**Matching a wanted band gap across crystals of space group P2_1**

Which of 8 crystals of space group P2_1 has a band gap of 3.9 eV within 0.1 eV? Band gap is calculated one candidate at a time with PBE in the unnamed code. Earlier calculations give the volume per atom of each candidate:

| candidate | volume per atom (Å³) |
|---|---|
| Hf2O3 | 13.4 |
| BeH2 | 8.7 |
| MgO | 12.2 |
| Bi2Te2O | 29.6 |
| BeCdS4 | 19.0 |
| Sc2NF3 | 13.8 |
| C | 5.7 |
| HfO2 | 12.1 |

Previous results for crystals of space group P2_1 mostly pair a larger volume per atom with a smaller band gap, and candidates are chosen accordingly. The first candidate, Sc2NF3, gives 3.0 eV. Below the target, so a smaller volume per atom is tried next. BeH2, at 8.7 Å³, gives 5.8 eV. By a straight line through the last two results, the target lies near a volume per atom of 12.2 Å³. MgO, at 12.2 Å³, comes nearest and gives 3.4 eV. A straight line through the last two results gives a volume per atom of about 11.5 Å³. The nearest candidate left, HfO2 with 12.1 Å³, gives 3.9 eV. This crystal is the one looked for, and the search ends here.